The aim is to find the biaxial strain in the (001) plane for which ZrHf3O8 (P-4m2) has a minimum direct gap of 4.457 eV, with a tolerance of 0.004 eV. Each run is a calculation with LDA in GPAW. All crystal structures were first relaxed with r2SCAN, and the calculations were then done on those structures. Results can be looked up for the settings -3, -2, -1 and 0 %, but not for any intermediate setting.

At -1 %, the first run gives 4.371 eV.

This value is too low. With only one run we cannot tell in which direction to move, so we try -2 % next and get 4.444 eV.

The step helped but did not reach the target, so we continue in the same direction to -3 %. The result is 4.455 eV.

Since this is within the tolerance, the search is complete.